Here we have 15 crystals of three elements, and we want the one whose elastic constant C33 is 341.56 GPa, give or take 10.00 GPa. The elastic constant C33 of each candidate gets calculated with PET-OMat-S in UPET, one after the other. From earlier calculations we already know the volume per atom of each candidate:

| candidate | structure | volume per atom (Å³) |
|---|---|---|
| SrAl2Ag | P4/mmm | 22.302 |
| In4Cu7Pd | P-3m1 | 15.422 |
| TiCoF6 | P4/mmm | 15.404 |
| CuAg2Rh | P4/mmm | 15.305 |
| Ca4Bi2O | I4/mmm | 27.027 |
| YMn2Al3 | P6/mmm | 17.306 |
| VCo2Si2 | I4/mmm | 12.507 |
| La2ZnPd | P4/mmm | 25.899 |
| Rh4SnAs | R-3m | 17.211 |
| Ta2NbMo3 | P4/mmm | 16.874 |
| Ti4PdSi | P-6m2 | 15.878 |
| Al4CoNi | R-3m | 15.156 |
| Mn4Ni5Pt | P4/mmm | 12.442 |
| Co2Ni3Pd | P3m1 | 11.696 |
| Al6CoAu | P-6m2 | 16.038 |

Here is what guides the choice: among crystals of three elements, a larger volume per atom mostly goes with a lower elastic constant C33, going by earlier results. First up is Al6CoAu, at 172.56 GPa. This undershoots. The search turns to Co2Ni3Pd, whose volume per atom is smaller at 11.696 Å³. The result is 347.54 GPa. So the search is over, since this crystal is the one being looked for.